The minimum direct gap of ScOF (P2_1/c) is to be brought to 5.180 eV, within 0.010 eV, by choice of the biaxial strain in the (001) plane. Runs at several settings are calculated with r2SCAN in GPAW 26.7.0. No settings other than -1, 0, +1 and +2 % are accessible for the runs.

A starting run at 0 % yields 5.147 eV. This lies below the target. To see which way to go, a second run is made at +2 %, which gives 4.948 eV. The search is turned around to -1 %, on the other side. This gives 5.179 eV. With this, the target of 5.180 eV is met within the tolerance, and the search is ended.